Among 11 crystals with the antifluorite structure, a crystal with a minimum optical phonon frequency of 228.25 cm⁻¹, within 4.00 cm⁻¹, was sought. Candidates were calculated one after another with PBEsol in VASP 6.6.1. Before the search, the volume per atom of every candidate was available from earlier work, and these values were tabulated as follows.

```
candidate  volume per atom (Å³)
Mg2Pd                    20.338
V2Ni                     13.959
Fe2Ni                    13.104
Zn2Au                    17.930
Al2Ni                    14.885
Cd2Pt                    21.247
Zn2Pb                    23.084
Ir2Sb                    18.038
Ca2Ge                    30.047
Mg2Pb                    26.522
Na2Te                    31.589
```

In selecting candidates, I relied on the trend found earlier for crystals with the antifluorite structure: those with a larger volume per atom mostly showed a lower minimum optical phonon frequency.

First, Na2Te was calculated, with a result of 139.04 cm⁻¹. Since the result was too low, the next candidate was chosen with a smaller volume per atom. This was Mg2Pd (20.338 Å³), which gave 195.92 cm⁻¹. The last two results, joined by a straight line, pointed to a volume per atom of about 13.943 Å³. The nearest remaining candidate, V2Ni with 13.959 Å³, gave 229.59 cm⁻¹. This crystal met the target within the tolerance, which concluded the search after three runs.